We search 13 crystals with the wurtzite structure for a lattice parameter a of 3.58 Å within 0.08 Å, calculating each candidate separately with PET-MAD-S 1.6 in UPET 0.3.1.

Below, we list the mean atomic mass that is already known for each candidate.

```
candidate  mean atomic mass (u)
InSb                      118.3
BiSb                      165.4
InP                        72.9
BiAs                      142.0
AlSb                       74.4
CuO                        39.8
VN                         32.5
HgSe                      139.8
AlP                        29.0
AlN                        20.5
AlAs                       51.0
SnC                        65.4
CdSe                       95.7
```

Earlier results for crystals with the wurtzite structure show that those with a higher mean atomic mass mostly have a larger lattice parameter a. This guides the choice among the candidates. The search begins with VN, which gives 3.03 Å. The result falls short of the target. We pick SnC, with a higher mean atomic mass of 65.4 u, and obtain 3.57 Å. This crystal meets the target, and the search ends.